A crystal with the target ionisation energy among films that contain zinc

To find which of 12 films that contain zinc has an ionisation energy of 6.234 eV within 0.040 eV, I calculated the candidates one by one with PBE in Quantum ESPRESSO 7.5.

Earlier calculations provide the band gap for each candidate, as listed in the following table.

\begin{tabular}{lrrr}
\hline
candidate & crystal structure & film & band gap (eV) \\
\hline
Mg2ZnCdO4(11-20) & R3m & 6.2 Å & 1.187 \\
ZnBi(001) & Pbca & 8.5 Å & 0.255 \\
Zn3CdO4(11-20) & P3m1 & 5.0 Å & 1.304 \\
Mg2ZnHgTe4(11-20) & R3m & 6.9 Å & 1.578 \\
ZnHgSe2(11-20) & P3m1 & 4.2 Å & 1.921 \\
MgZnSe2(11-20) & P3m1 & 4.1 Å & 2.884 \\
Zn2CdHgS4(11-20) & P3m1 & 10.0 Å & 1.457 \\
CdZnS2(11-20) & R3m & 6.0 Å & 1.998 \\
Zn5TeS4(100) & I-4m2 & 6.0 Å & 1.341 \\
MgZnSeS(11-20) & P3m1 & 6.1 Å & 2.654 \\
MgZn3SeS3(11-20) & R3m & 9.9 Å & 2.283 \\
Zn5TeSe4(100) & I-4m2 & 8.3 Å & 1.540 \\
\hline
\end{tabular}

In earlier results for films that contain zinc, the ones whose band gap is larger mostly have an ionisation energy that is higher. This trend, which I apply only within films that contain zinc, guided the choice.

The ionisation energy of CdZnS2(11-20), the first candidate, is 5.960 eV. To raise the result, I turned to MgZn3SeS3(11-20), which has a larger band gap of 2.283 eV. Its result is 5.901 eV. This does not follow the rule of thumb: MgZn3SeS3(11-20) lies further from the target. The band gap alone therefore does not decide the result, and I continued. To raise the result, I turned to MgZnSeS(11-20), which has a larger band gap of 2.654 eV. Its result is 6.034 eV. The value is below the target. Moving to a larger band gap, I calculated MgZnSe2(11-20), whose band gap is 2.884 eV, and found 6.220 eV. That is within the tolerance of the target, and I stopped the search at this crystal.